### Search over biaxial strain in the plane normal to [001] for a target volume per atom in CuAu (P4/mmm)

At which biaxial strain in the plane normal to [001] does the volume per atom of CuAu (P4/mmm) come to 15.05 Å³, within 0.01 Å³? We answer this with PBE runs in the unnamed plane-wave code. The only settings we can calculate are -2.5, -2, -1, -0.5, 0 and +3 %.

We begin with 0 %, which yields 15.01 Å³. The value so far is too low. Since stretching a crystal usually gives it more volume, the next run moves to +3 %, which gives 15.05 Å³. The value is close enough to 15.05 Å³, so the search closes after two runs.